Search for a specified formation energy among crystals of space group I-4m2

Among 11 crystals of space group I-4m2, a crystal with a formation energy of −0.420 eV/atom within 0.100 eV/atom is sought. The formation energy is obtained for one candidate after another from PBEsol calculations in the unnamed plane-wave code. Values of the volume per atom from earlier calculations are available for all candidates and are tabulated below.

```
candidate,volume per atom (Å³)
Al2In3Sb5,32.33
NaLaTa2O7,14.62
GeAs2Te2S2,23.86
TiMoC,12.63
Zr2TiMoN4,10.71
Al2In3As5,25.91
AlGa4N5,11.19
AlCuRu2,13.00
Al2In3P5,23.28
Mg2Zn2CdTe5,31.27
LaTaSiGeO8,12.14
```

Previous results for crystals of space group I-4m2 suggest that a larger volume per atom is mostly accompanied by a higher formation energy. The next candidate is chosen on this basis.

1. The search begins with Zr2TiMoN4. Its formation energy is calculated as −1.482 eV/atom.
2. To raise the result, the next crystal has a larger volume per atom: Al2In3P5, at 23.28 Å³. Its calculation gives −0.341 eV/atom.

This is the crystal that was sought, and the search ends.